At what thickness of a film with (110) faces is the band gap of PbTe (rock salt) equal to 1.29 eV, within 0.02 eV? HSE06@PBE calculations in GPAW 26.7.0 give the answer. The crystal structures were relaxed beforehand with PBEsol. The available settings are 4.6, 9.1, 13.7 and 18.2 Å, and no others can be run.

Starting at 18.2 Å gives 1.09 eV. Starting at the extreme setting left a value that is too low. Every remaining setting lies on one side. The next run uses 13.7 Å and gives 1.15 eV.

The last step moved toward the target but fell short. A run further on, at 9.1 Å, gives 1.29 eV. This is within the tolerance of the target, so the search ends.

Below are the runs in sequence, as described above.

\begin{tabular}{lr}
\hline
thickness (Å) & band gap (eV) \\
\hline
18.2 & 1.09 \\
13.7 & 1.15 \\
9.1 & 1.29 \\
\hline
\end{tabular}